Among 10 crystals of space group R3 that contain silicon, which one has an elastic constant C33 of 219 GPa, within 7 GPa? We calculate the elastic constant C33 one candidate at a time with PET-MAD-S 1.6 in UPET 0.3.1. To start with, this is the formation energy of each candidate from earlier calculations:

| candidate | formation energy (eV/atom) |
|---|---|
| Hf3Si3N8 | -1.346 |
| Ru4SiSn3 | -0.115 |
| Ru4SiPb3 | 0.294 |
| Ru4SiGe3 | -0.352 |
| Si3Pb3N8 | 0.139 |
| Ga3Pd4Si | -0.629 |
| Zr3Si3N8 | -1.318 |
| Si3Ge3N8 | -0.658 |
| Ru4Si3Ge | -0.548 |
| Pd4SiSn3 | -0.350 |

What guides the choice is a trend in earlier results for crystals of space group R3 that contain silicon: where the formation energy is higher, the elastic constant C33 is mostly lower.

We start with Ru4SiGe3, and its elastic constant C33 comes out as 287 GPa.

The value lies above the target. A crystal with a higher formation energy should help, so Si3Pb3N8 (0.139 eV/atom) is next, giving 306 GPa.

For Si3Pb3N8 the rule of thumb fails, and the result drifts away from the target. So the formation energy isn't everything, and we carry on. We're above the target, so we pick Ru4SiPb3, whose formation energy of 0.294 eV/atom is higher. That gives 225 GPa.

So the search stops here, since this crystal is the one we were after, found after three runs.